A survey of crystals that contain palladium for a prescribed bulk modulus

Among 8 crystals that contain palladium, a crystal is sought with a bulk modulus of 182.00 GPa, within a tolerance of 3.00 GPa. The bulk modulus of each candidate is calculated in turn with MACE-MPA-0, using MACE. The candidates, together with their formation energies from earlier calculations, are listed below.

<table>
<tr><th>candidate</th><th>structure</th><th>formation energy (eV/atom)</th></tr>
<tr><td>Pd3PtSi4</td><td>R3</td><td>-0.4203</td></tr>
<tr><td>Y3Al3Ni2Pd</td><td>P-6</td><td>-0.7026</td></tr>
<tr><td>NiPdGe</td><td>P3m1</td><td>-0.3123</td></tr>
<tr><td>PdMoSi</td><td>half-Heusler</td><td>0.1196</td></tr>
<tr><td>CoNiPd2Si2Ge2</td><td>Pm</td><td>-0.3850</td></tr>
<tr><td>CoPdSiGe</td><td>Pm</td><td>-0.3800</td></tr>
<tr><td>CaGa2CdPd</td><td>P4/nmm</td><td>-0.5263</td></tr>
<tr><td>CoPd5</td><td>C2/m</td><td>0.0241</td></tr>
</table>

For crystals that contain palladium, earlier results suggest that a higher formation energy usually accompanies a higher bulk modulus, and the candidates are chosen with this in mind.

1. The first candidate is Pd3PtSi4, for which the bulk modulus comes out as 121.60 GPa.
2. The result lies below the target. A candidate with a higher formation energy is therefore selected, namely PdMoSi, at 0.1196 eV/atom, and its calculation yields 181.18 GPa.

This identifies the crystal sought, and the search concludes after two runs.